What biaxial strain in the (010) plane puts the volume per atom of ZnPdPb8 (C222) at 27.874 Å³? Within 0.020 Å³ is good enough. We try settings one by one with PBEsol in VASP 6.6.1. Runs are possible at 0, +0.8, +1.6 and +2.4 %. That's the full list.

The first run is at 0 %, and it gives 27.390 Å³. Right now we are too low. Here is the physics: stretching a crystal usually gives it more volume. That points to +1.6 %. The result is 27.705 Å³. Draw a straight line through the last two runs. It hits the target at about +2.46 %. The nearest setting we can use is +2.4 %. There we get 27.861 Å³. That is inside the tolerance. We end the search after three runs.